Among 12 crystals of four elements, one with a density of 5.40 g/cm³ is wanted, to within 0.20 g/cm³. The density is obtained for each candidate in turn with PBEsol, using VASP. Known values of mean atomic mass for the candidates are as follows.

```
candidate    structure  mean atomic mass (u)
Mg2CdPbF8       I4/mmm                    43
HfTaNb2N4         P2/m                    75
Co6NiPdSi8          R3                    46
Tl2Bi2TeSe3         Cm                   149
Sr2CdSi2O7     P-42_1m                    38
Sc3Ti2N3O4       I-4m2                    28
Eu2Sc2As2C       P-6m2                    79
In4As2PN           R3m                    82
Ti4PdPt3Ge4      P-43m                    98
ScGa2InO6           P1                    40
CaZrCuO4          I4mm                    37
BaHfFeO4          I4mm                    62
```

Earlier results for crystals of four elements show that those with a higher mean atomic mass mostly have a higher density. This trend, which holds for crystals of four elements, guides the choice of candidates.

Beginning with BaHfFeO4, the result is 7.87 g/cm³.

Since the result exceeds the target, Sc3Ti2N3O4 is chosen next for its lower mean atomic mass of 28 u. Its value is 4.17 g/cm³.

Since the result falls short of the target, Co6NiPdSi8 is chosen next for its higher mean atomic mass of 46 u. Its value is 7.01 g/cm³.

A linear estimate from the last two results places the target at a mean atomic mass of about 36 u. The nearest remaining candidate is CaZrCuO4, at 37 u, which yields 5.36 g/cm³.

The search therefore ends here, after four runs, with this crystal as the answer.